Among 12 crystals of space group R-3m that contain tellurium, which one has a mean nearest-neighbour distance of 3.2155 Å, within 0.0300 Å? To answer this, we calculate the mean nearest-neighbour distance with PET-OMat-S in UPET 0.3.1, one candidate after another. The mean atomic mass requires no new calculation. The table shows it for every candidate.

```
candidate	mean atomic mass (u)
Ge5Te3Se2	90.39
Sn2TeSe	111.00
In2TeN	92.81
CoNiTe2	93.21
Ga2TeN	70.26
Al2TeN	48.89
Bi2TeSe	156.13
Pt3Te4	156.52
Ge2Pb3Te5	140.49
GePb4Te5	153.94
AgSbTe2	121.21
GaAgTe2	108.20
```

For crystals of space group R-3m that contain tellurium, earlier results indicate that the mean atomic mass and the mean nearest-neighbour distance tend to rise together. This informs which candidate to try.

The search starts with Al2TeN, which gives 2.3993 Å. The value is too low. A higher mean atomic mass is called for, so GePb4Te5 comes next (153.94 u). The result is 3.2091 Å. With this result the target is met. The search ends here.